Calculations with LDA in VASP were made one candidate at a time to find which of 12 crystals of space group R-3m had a linear thermal expansion coefficient at 300 K of 10.3 ×10⁻⁶/K, with a tolerance of 0.3 ×10⁻⁶/K.

Previous calculations supplied the Debye temperature of all candidates, which are set out in the following table.

```
candidate,elastic Debye temperature (K)
ZnGeN2,610.92
CdGeN2,496.52
NaYSe2,284.71
NaCoO2,698.75
CuScO2,458.42
Ca2AsI,260.01
NaRhO2,527.21
Sr2NCl,339.86
NaYS2,378.23
Ca2PI,293.09
NaInO2,476.85
Ba2NCl,229.25
```

Earlier results for crystals of space group R-3m had shown that those with a higher Debye temperature mostly had a smaller linear thermal expansion coefficient at 300 K, and this guided the choice.

The first crystal calculated was Ca2AsI. Its linear thermal expansion coefficient at 300 K came out at 18.2 ×10⁻⁶/K. As the value was above the target, NaRhO2 was calculated next, having a higher Debye temperature, 527.21 K. It gave 10.3 ×10⁻⁶/K. The crystal examined last was accordingly the one being looked for.